Among 12 crystals of space group Fm-3m that contain fluorine, we look for one whose volume per atom is 24.423 Å³, to within 0.400 Å³. Each candidate is calculated in turn with SevenNet-0, using SevenNet 0.13.0. The table below gives the mean atomic mass of each candidate, which is known beforehand.

| candidate | mean atomic mass (u) |
|---|---|
| K2CoAgF6 | 35.9 |
| Cs2GaAgF6 | 55.7 |
| Na2LiAlF6 | 19.4 |
| K2MnAgF6 | 35.5 |
| K3CoF6 | 29.0 |
| TiSnF6 | 35.1 |
| Rb2CrAgF6 | 44.5 |
| Cs3AlF6 | 54.0 |
| K2TeBrF6 | 40.0 |
| Cs3FeF6 | 56.9 |
| Cs2TeBrF6 | 58.7 |
| ZrMnF6 | 32.5 |

Among crystals of space group Fm-3m that contain fluorine, a higher mean atomic mass has mostly gone together with a larger volume per atom in earlier results, and the search makes use of this.

We begin with K2MnAgF6 and obtain 16.311 Å³. The result lies below the target. We therefore turn to a crystal with a higher mean atomic mass, namely Cs2TeBrF6 (58.7 u), and obtain 25.701 Å³. A linear estimate from the last two results places the target near a mean atomic mass of 55.5 u. The closest candidate left is Cs2GaAgF6, with 55.7 u. It yields 17.985 Å³. Joining the last two results by a straight line, we expect the target at a mean atomic mass of about 58.2 u. Among those left, Cs3FeF6 (56.9 u) is nearest and gives 22.259 Å³. The search therefore finishes without finding the crystal it was meant to find. From the values obtained and the rule behind the choice of candidates, one expects that crystal to have a mean atomic mass in the range from 56.9 u to 58.7 u. The candidates still untried all lie outside this range. The closest value seen so far is 25.701 Å³, obtained for Cs2TeBrF6.